At which pressure does AlCdS2Cl (P2/m) have a lattice parameter a of 4.1320 Å, within 0.0090 Å? The calculations below, done with r2SCAN+D3(BJ) in GPAW, answer this. Runs are possible only at 0, 1.5, 3 and 4.5 GPa.

Run one, at 0 GPa: 4.2656 Å.

The value so far is too high. Since pressure usually shortens the lattice parameters, the next run was 3 GPa, which gave 4.1311 Å. This meets the target of 4.1320 Å within the tolerance, and the search stops after two runs.